## Finding the share of F replaced by O that gives MgF2 (rutile) the wanted lattice parameter a

Here the target is a lattice parameter a of 4.651 Å for MgF2 (rutile), within 0.002 Å, and the quantity we vary is the share of F replaced by O. Calculations are done with HSE06 in the unnamed code. Keep in mind that calculations are available only at 0, 3.12, 6.25 and 12.5 %, so the answer has to be one of these settings.

The first run, at 12.5 %, gives 4.677 Å. Result of the first run, at an extreme setting: too high. Settings on one side are therefore excluded, and 3.12 % is run next. It gives 4.650 Å. The target is met within the tolerance, and the search is complete.